I looked for a crystal among 11 films that contain vanadium with a maximum atomic spin moment of 1.11 μB within 0.03 μB, calculating one candidate at a time with r2SCAN in the unnamed plane-wave code. These values rest on structures relaxed with PBE.

Below is the density of states near the Fermi level of each candidate, taken from earlier calculations.

| candidate | crystal structure | film | DOS within 0.2 eV of the Fermi level (states/eV per atom) |
|---|---|---|---|
| VTeO(100) | Cmmm | 12.8 Å | 0.5 |
| VO2(100) | P4_2/mnm | 11.5 Å | 0.3 |
| Sc4V3In2N9(10-10) | – | 8 Å, In at the surface | 0.2 |
| TiVO4(010) | Cmmm | 13.1 Å | 0.3 |
| Ta5V2N7(11-20) | – | 10 Å, V at the surface | 0.2 |
| LiLaVO4(100) | P4/nmm | 7.6 Å | 0.2 |
| TiV3O8(001) | Immm | 9.8 Å | 0.3 |
| Hf3V3Se4O8(110) | – | 7 Å, Se at the surface | 0.3 |
| VNi2Pd2Si2Ge(010) | – | 12 Å, V at the surface | 0.5 |
| VW2MoSi8(100) | – | 9 Å, V at the surface | 0.4 |
| V2SeO3(100) | – | 9 Å, Se at the surface | 0.3 |

Earlier results for films that contain vanadium show that those with a higher density of states near the Fermi level mostly have a larger maximum atomic spin moment. I used this to choose the candidates. The first candidate is LiLaVO4(100), with a maximum atomic spin moment of 0.78 μB. The value is too low, so a higher density of states near the Fermi level is needed. VO2(100), at 0.3 states/eV per atom, gives 1.09 μB. That meets the target of 1.11 μB, and the search stops after two runs.